Screening crystals of space group P4/mmm by volume per atom

Problem: which of 15 crystals of space group P4/mmm has a volume per atom of 10.88 Å³, within 0.20 Å³? The volume per atom is calculated with rigid-ion Morse in LAMMPS 22 Jul 2025, one candidate at a time. The candidates, with their known mean atomic mass:

| candidate | mean atomic mass (u) |
|---|---|
| SrCaO2 | 39.92 |
| MgZn3O4 | 35.56 |
| BaMgO2 | 48.41 |
| BaCaZr2O6 | 45.59 |
| Ca2TiGeO6 | 29.66 |
| CaMnO2 | 31.75 |
| Ba3ZrSn2O9 | 58.98 |
| SrZnO2 | 46.25 |
| CaMgO2 | 24.10 |
| Ba3Ti2SnO9 | 51.36 |
| SrCaGe2O6 | 36.90 |
| Ba4CaSn5O15 | 56.92 |
| BaSr2Sn3O9 | 54.18 |
| SrCaTi2O6 | 31.94 |
| SrCaSn2O6 | 46.11 |

For crystals of space group P4/mmm, earlier results indicate that the volume per atom is mostly larger where the mean atomic mass is higher. The choice of candidates follows this trend.

1. First candidate: BaSr2Sn3O9, with 13.66 Å³.
2. The value is above the target. The next candidate, SrCaGe2O6, has a lower mean atomic mass of 36.90 u and yields 10.87 Å³.

The tolerance is met, and the search ends with this crystal.